This search looks for a crystal with an ionisation energy of 8.02 eV, within 0.20 eV, among 17 films that contain oxygen. Each candidate is calculated separately with PBEsol as implemented in GPAW. Geometries were taken from a prior relaxation with LDA. The candidates and their band gap, known from earlier calculations, are as follows.

| candidate | crystal structure | film | band gap (eV) |
|---|---|---|---|
| Li3Zn2SbO6(010) | C2/m | 13.4 Å | 2.50 |
| Si2N2O(010) | Cmc2_1 | 8.2 Å | 3.20 |
| SiO2(001) | P4_32_12 | 15.5 Å | 3.91 |
| ZrHfO4(110) | I4_1/a | 7.1 Å | 3.48 |
| TiO2(001) | P4_2/mnm | 4.4 Å | 1.47 |
| Ta2O5(010) | Cmmm | 12.9 Å | 0.70 |
| HfO2(001) | rutile | 8.0 Å | 3.24 |
| ZnCdO2(11-20) | R3m | 5.0 Å | 1.07 |
| ScInCu2O4(010) | C2/m | 8.1 Å | 0.83 |
| Mg2ZnO3(10-10) | P-3m1 | 5.1 Å | 1.94 |
| ZrTiO4(100) | I-4m2 | 5.8 Å | 2.50 |
| GeO2(101) | rutile | 4.8 Å | 3.53 |
| YBiTeO2(100) | I4mm | 7.8 Å | 1.29 |
| Li2HfO3(100) | C2/m | 18.7 Å | 3.99 |
| SiSe2O6(010) | P2_1/c | 6.5 Å | 2.53 |
| GaCuO2(10-10) | P6_3/mmc | 12.7 Å | 0.83 |
| SrO(110) | rock salt | 3.6 Å | 1.91 |

Within films that contain oxygen, earlier results associate a larger band gap mostly with a higher ionisation energy, which guides the choice.

The first calculation, for ZrTiO4(100), gives 6.69 eV. With the value too low, the next choice is GeO2(101), whose band gap of 3.53 eV is larger. The calculation gives 8.15 eV. This lies within the tolerance, which identifies this crystal as the one sought.